At which biaxial strain in the (001) plane the volume per atom of BaSn2PbO6 (I-42m) comes to 14.372 Å³, within 0.050 Å³, is settled here by calculations with PBE in VASP. Only the settings -3, -1.5, 0, +1.5 and +3 % were available for the runs.

First, +3 % is tried, giving 14.927 Å³. It is known that stretching a crystal usually gives it more volume. With the present value too high, the next run therefore uses 0 %, which yields 14.369 Å³.

Reaching 14.369 Å³ at 0 %, the run meets the target of 14.372 Å³. The search took two runs. An interpolation between the runs puts exactly 14.372 Å³ at about +0.02 %.